## Finding the share of In replaced by Ga that gives InSe (I4/mcm) a chosen lattice parameter c

The aim is to find the share of In replaced by Ga at which the lattice parameter c of InSe (I4/mcm) reaches 6.66 Å, within 0.02 Å. Calculations with PBEsol in GPAW answer this. The available runs cover the settings 0, 25, 50, 87.5 and 100 %. No other setting can be run.

The search begins at 50 %, which gives 6.46 Å. The value falls short of the target. A second setting, 87.5 %, is tried to see how the result responds. It gives 6.32 Å. The search must go the other way. The run at 25 % gives 6.67 Å. This value is within the tolerance. The search ends after three runs.